The question is which of 11 films with (110) faces has an ionisation energy of 5.798 eV within 0.050 eV. To answer it, we calculate the ionisation energy with r2SCAN in VASP 6.6.1, taking the candidates one by one.

Earlier calculations provide the band gap for each of the candidates, and we collect these values in the table that follows.

| candidate | crystal structure | film | band gap (eV) |
|---|---|---|---|
| ZrGeTe4(110) | Cmc2_1 | 7.7 Å | 0.55 |
| RbBr(110) | rock salt | 12.4 Å | 4.42 |
| CsCl(110) | CsCl type | 8.4 Å | 5.06 |
| Ga2InP3(110) | Cmc2_1 | 11.6 Å | 1.84 |
| CdSnP2(110) | I-42d | 8.3 Å | 1.15 |
| SnPbTe2(110) | P4/mmm | 9.5 Å | 0.46 |
| SiO2(110) | C222_1 | 4.4 Å | 6.40 |
| ReMoTe2S2(110) | Imm2 | 10.0 Å | 0.22 |
| Al2AsP(110) | Pmn2_1 | 6.8 Å | 2.06 |
| Al3As2P(110) | – | 12 Å, P at the surface | 1.37 |
| ZnO(110) | rock salt | 6.0 Å | 0.46 |

Among films with (110) faces, a larger band gap has mostly gone together with a higher ionisation energy in earlier results. We use this trend to decide which candidate to try next.

The first candidate is CdSnP2(110), and the calculation gives an ionisation energy of 5.474 eV. To raise the result, a candidate with a larger band gap is selected: Ga2InP3(110) (1.84 eV), giving 5.591 eV. As the last result is too low, we pick Al2AsP(110), whose band gap of 2.06 eV is larger, and find 5.820 eV. That falls within the tolerance, so the search ends here with this crystal after three runs.